Which of 11 crystals of three elements has a formation energy of −1.884 eV/atom, within 0.100 eV/atom? I calculate the formation energy with PBEsol in ABINIT, one candidate at a time.

Earlier calculations give the volume per atom for each candidate, as listed here.

| candidate | structure | volume per atom (Å³) |
|---|---|---|
| TiGeO4 | P-42_1m | 9.88 |
| Zr3TiO8 | P-4m2 | 10.73 |
| YTaO4 | P2/c | 12.04 |
| YScN2 | P4/mmm | 12.84 |
| Mo2AsP | P-6m2 | 14.94 |
| InPS4 | I-4 | 23.89 |
| Sc3GaO | Pm-3m | 15.91 |
| ZnPbSe2 | P3m1 | 29.00 |
| Li4PH | I4_1/a | 13.99 |
| NiSnSb | half-Heusler | 20.58 |
| CsSnF3 | cubic perovskite | 20.98 |

Among crystals of three elements, earlier results show that a larger volume per atom mostly comes with a higher formation energy. So I use the volume per atom to decide which candidate to try.

I begin the search with YTaO4 and obtain −3.365 eV/atom. Too low. The next candidate should have a larger volume per atom, so I pick NiSnSb (20.58 Å³), which gives −0.138 eV/atom. I draw a straight line through the last two points and read off a volume per atom of about 15.96 Å³. Among those left, Sc3GaO (15.91 Å³) is nearest, and I get −1.625 eV/atom. The last two results, joined by a straight line, point to a volume per atom of about 15.10 Å³. I pick Mo2AsP, the nearest remaining candidate with 14.94 Å³, which gives −0.528 eV/atom. The rule of thumb fails for Mo2AsP, whose result moved away from the target. Clearly volume per atom does not decide everything. I continue. I need a lower value, so I go to a crystal with a smaller volume per atom. For YScN2, with 12.84 Å³, I get −1.912 eV/atom. This is the crystal I was after, which ends the search.